**Finding the biaxial strain in the (100) plane that gives TiNb2N3 (Immm) a target in-plane stress**

Target: an in-plane stress of 11.29 GPa ± 2.00 GPa for TiNb2N3 (Immm). The setting varied is biaxial strain in the (100) plane, and each run is a PBEsol calculation in VASP. The available settings are limited to -3, -1.5, +1.5 and +3 %.

A first calculation at -3 % returns -19.75 GPa. The current value is too low, and more stretching needs more tensile stress. The search therefore continued with +1.5 %, which produced 8.20 GPa.

The last step went in the right direction but not far enough, so the next run is at +3 %, further on. It gives 15.85 GPa. The search ends without a match. The target of 11.29 GPa lies between the results for +1.5 % and +3 %, which are neighbours among the available settings, yet both are outside the tolerance. +1.5 % comes closest with 8.20 GPa. Interpolating linearly gives roughly +2.1 %.